**Search over biaxial strain in the (100) plane for a given volume per atom of NiPt (P4/mmm)**

Task: set the biaxial strain in the (100) plane so that the volume per atom of NiPt (P4/mmm) is 13.10 Å³, within 0.03 Å³. Method: r2SCAN. Program: the unnamed code. Calculations can be done at -1.2, 0, +1.2 and +2.4 % and at no other setting.

Run 1 is at +2.4 %. It gives 13.51 Å³. Result so far: too high. From physics, stretching a crystal usually gives it more volume. The search therefore continues with +1.2 %, which gives 13.30 Å³.

A linear estimate from the last two runs gives about +0.1 %. The run is made at 0 %, the nearest setting. Result: 13.12 Å³. This matches 13.10 Å³ within the tolerance. The search stops after three runs.